## Among crystals of space group Amm2 that contain sulfur, a crystal with the right formation energy

Among 8 crystals of space group Amm2 that contain sulfur, the search looks for one whose formation energy comes to −1.3105 eV/atom, give or take 0.0700 eV/atom, calculating candidates one by one with PBEsol in VASP. The table below lists the mean atomic mass of each candidate, which is already known.

| candidate | mean atomic mass (u) |
|---|---|
| SrCdS2O8 | 33 |
| MgCdS2O8 | 27 |
| Hg8Te6SeS | 155 |
| CaCdS2O8 | 29 |
| Ag5PS4I2 | 79 |
| ZrTiSeS3 | 52 |
| RuPbSO3 | 65 |
| Zr3HfS8 | 59 |

For crystals of space group Amm2 that contain sulfur, previous calculations show that those with a higher mean atomic mass usually also have a higher formation energy, and the search makes use of this trend. The calculation begins with RuPbSO3 and returns −0.7007 eV/atom. Since the value is above the target, the search moves to a crystal with a lower mean atomic mass, namely CaCdS2O8 (29 u), which gives −1.8927 eV/atom. Joining the last two results with a straight line points to a mean atomic mass of about 47 u. Among those still untried, ZrTiSeS3 (52 u) is nearest, and its result is −1.2691 eV/atom. With that, the target of −1.3105 eV/atom is met within the tolerance, and the search has found its crystal after three runs.